The task is to find which of 15 yttrium-doped crystals has a change in volume per atom of 1.53 %, within 0.20 %. The change in volume per atom is computed with r2SCAN in the unnamed plane-wave code, one candidate at a time. For each candidate we already have the distance to the site's neighbours from previous calculations, as listed here:

```
candidate     crystal structure                                                              defect  mean distance to neighbours (Å)
IrO2                   P4_2/mnm                                           Y-doped, cell of 24 atoms                            2.153
LaCO                       C2/m                                           Y-doped, cell of 24 atoms                            2.314
LuS                   rock salt                                           Y-doped, cell of 32 atoms                            2.726
NbN                     WC type                                           Y-doped, cell of 36 atoms                            2.334
ScN                   rock salt                                           Y-doped, cell of 54 atoms                            2.325
BaMg2Zn2Si3               P-4m2                                           Y-doped, cell of 32 atoms                            3.352
SrO2                       Cmcm                                           Y-doped, cell of 36 atoms                            2.384
PaN                   rock salt                                           Y-doped, cell of 54 atoms                            2.463
CsCaH3                     R-3m    Y-doped, −1% biaxial strain in the (111) plane, cell of 35 atoms                            2.192
Zr3HfC4                    Cmmm  Y-doped, −2.4% biaxial strain in the (110) plane, cell of 32 atoms                            2.391
Mg2Zn3CdO6                   Cm                                           Y-doped, cell of 36 atoms                            2.138
ZrSiO4                 I4_1/amd                                           Y-doped, cell of 48 atoms                            2.311
Ba2Sr2RuMoO8               Amm2                                           Y-doped, cell of 42 atoms                            2.579
Ba5Ga5Sn                  P-6m2                                           Y-doped, cell of 33 atoms                            3.457
Ba3P4                      Fdd2                                           Y-doped, cell of 28 atoms                            3.096
```

Among yttrium-doped crystals, a larger distance to the site's neighbours has mostly gone with a smaller change in volume per atom in earlier results, and this guides which candidate to try next.

We start with Y-doped PaN. It gives −0.24 %.

That is below the target, so the next candidate should have a smaller distance to the site's neighbours: Y-doped Mg2Zn3CdO6, whose distance to the site's neighbours is 2.138 Å. It gives 3.20 %.

The last two results, joined by a straight line, indicate a distance to the site's neighbours of about 2.296 Å. The next candidate is therefore Y-doped ZrSiO4, whose distance to the site's neighbours of 2.311 Å is closest, and the calculation gives 1.56 %.

This crystal falls within the tolerance of the target, so the search ends with it.